The aim is to find the biaxial strain in the (10-10) plane that brings the mean nearest-neighbour distance of Ga2In2As3P (P3m1) to 2.5079 Å with a tolerance of 0.0010 Å. Calculations are carried out at the PBEsol level in VASP. No settings other than 0, +1, +2 and +3 % were included in the calculations.

A first run is performed at 0 % and gives 2.4804 Å. The present value is too low. Because stretching a crystal usually moves its atoms apart, the appropriate next setting is +1 %, and this yields 2.4915 Å. The last step went the right way but stopped short of the target, so +3 % is tried next, returning 2.5078 Å. This value meets the target within the tolerance, and no further calculations are required.